Suppose we need the ionisation energy of Si (diamond) to be 4.988 eV, within 0.030 eV. Calculations with PBEsol in GPAW 26.7.0 tell us which thickness of a hydrogen-capped film with (001) faces achieves this. Calculations are available only at the following settings: 5.4, 10.9, 16.3 and 21.8 Å.

We begin at 5.4 Å and obtain 5.360 eV. Starting at the limit of the range, the first run gave too high a value. The remaining settings all lie on one side of it. Of these, 10.9 Å comes next. Its run gives 4.987 eV. This is close enough to 4.988 eV to end the search, which took two runs in total.